The aim is to find the biaxial strain in the (001) plane at which the mean nearest-neighbour distance of LiGaCo2O4 (C2/m) reaches 1.944 Å, within 0.002 Å. This is determined by a series of r2SCAN calculations in the unnamed code. Within this study, a crystal can be evaluated at 0, +1, +2 and +3 % only.

At 0 %, the initial calculation yields 1.920 Å. The result up to this point is too low. Given that stretching a crystal usually moves its atoms apart, the setting +2 % is examined next. It gives 1.943 Å. The target of 1.944 Å is thereby met within the tolerance, and the search stops here.